**The biaxial strain in the (001) plane at which SrF2 (fluorite) attains a prescribed maximum zone-centre phonon frequency without LO shift**

At which biaxial strain in the (001) plane does the maximum zone-centre phonon frequency without LO shift of SrF2 (fluorite) come to 321.7 cm⁻¹, within a tolerance of 1.0 cm⁻¹? Calculations with LDA, carried out in SIESTA, are used to answer this. Runs were possible at -2.4, -1.6, -0.8 and 0 % only, and the discussion below is confined to these settings.

Beginning at 0 %, the first run returns 306.3 cm⁻¹.
An extreme setting was chosen for the first run, and the result falls short of the target. Consequently the search is confined to one side of the range. The next run, at −0.8 %, returns 311.4 cm⁻¹.
Drawing a straight line through the two most recent results, the target would be met at approximately −2.42 %. The calculation is therefore made at −2.4 %, the nearest available setting, and gives 329.9 cm⁻¹.
A straight line through the last two results reaches the target at about −1.69 %. The nearest available setting is −1.6 %, which gives 321.6 cm⁻¹.
With this result, the target of 321.7 cm⁻¹ is met within the tolerance, and the search concludes after four runs.